Which of 12 crystals of space group C2/m had a formation energy of -2.8619 eV/atom, within 0.0900 eV/atom? To find out, we calculated the formation energy of one candidate at a time, using PBEsol in the unnamed code. For each candidate, the mean nearest-neighbour distance was available from earlier calculations, and we gathered these values into the table below.

| candidate | mean nearest-neighbour distance (Å) |
|---|---|
| MgVSe2 | 2.63 |
| TaV2CrC4 | 2.04 |
| Zr4CoIr7 | 2.67 |
| Ca2Ti2MnO8 | 1.95 |
| Al2GaCu3S6 | 2.19 |
| Mn2CrTe3 | 2.75 |
| Mg5Cd2O7 | 2.10 |
| CoNiSi4 | 2.29 |
| Co3IrSi8 | 2.30 |
| AgAu5 | 2.87 |
| InAg | 2.87 |
| Sc2AlIn2N5 | 2.17 |

We used a trend seen in earlier results for crystals of space group C2/m: those with a larger mean nearest-neighbour distance mostly had a higher formation energy. This guided which candidate we picked.

1. We began with InAg and obtained a formation energy of 0.0076 eV/atom.
2. The result was above the target. We therefore picked Ca2Ti2MnO8, with a smaller mean nearest-neighbour distance of 1.95 Å, and got -2.9133 eV/atom.

That was close enough, and we had found the crystal we were after.